**Tuning the shortest interatomic distance of PbSe (rock salt) by biaxial strain in the plane normal to [111]**

PbSe (rock salt), shortest interatomic distance. Want 3.086 Å, within 0.001 Å. Will scan biaxial strain in the plane normal to [111]. r2SCAN calculations in the unnamed code. Settings are limited to -2.5, -2.08, -0.42 and 0 %. Other values cannot be run.

First calculation at 0 % gives 3.089 Å. The result is too high. From physics, stretching a crystal usually moves its atoms apart. So the search goes to -0.42 %. It gives 3.085 Å.

This is within the tolerance of the target. The search ends. Interpolated: 3.086 Å exactly at about -0.315 %.